Selecting one of the crystals of three elements by its effective hole mass

The aim was to find, among 11 crystals of three elements, a crystal whose effective hole mass is 2.04 mₑ to within 0.04 mₑ. Each candidate was calculated separately using optB88-vdW in CP2K 2026.2. Before these calculations, the structures were relaxed with a different method, PBE+D3(BJ). For each candidate, the band gap from earlier calculations is as follows.

| candidate | band gap (eV) |
|---|---|
| Hf3Se2S4 (P-3m1) | 0.6 |
| W2Te3Se (P-6m2) | 0.4 |
| W2Se3S (Cm) | 0.8 |
| WMo3S8 (Pmm2) | 0.8 |
| Sb8Te3Se9 (Pm) | 0.5 |
| WMo3S8 (P-6m2) | 0.8 |
| Hf3SeS5 (P3m1) | 0.5 |
| WMoTe4 (Cm) | 0.8 |
| HfPtS4 (P2/m) | 0.7 |
| Hf2Se3S (P3m1) | 0.4 |
| MgSnO2 (Pm) | 1.4 |

Earlier results for crystals of three elements show that those with a larger band gap mostly also have a larger effective hole mass, and this is used to guide the choice of candidates.

For the first candidate, WMo3S8 (Pmm2), the effective hole mass comes out as 0.68 mₑ. That is too low, so the next candidate should have a larger band gap: MgSnO2, at 1.4 eV. It gave 2.02 mₑ. That matches the target of 2.04 mₑ, so this crystal is the one looked for.